The question is which strain along [0001] under uniaxial stress brings the density of BaTiO3 (R3m) to 6.12 g/cm³, within 0.01 g/cm³. Calculations with LDA in GPAW 26.7.0 answer it. Runs are possible only at -3, -1.5, 0, +1.5 and +3 %.

The first run, at 0 %, gives 6.25 g/cm³. The value so far is too high. It is known that stretching a crystal usually lowers its density. This points to +3 %. The run there gave 6.11 g/cm³. The result lies within the tolerance. No further runs are needed. For an exact 6.12 g/cm³, interpolation between runs suggests about +2.79 %.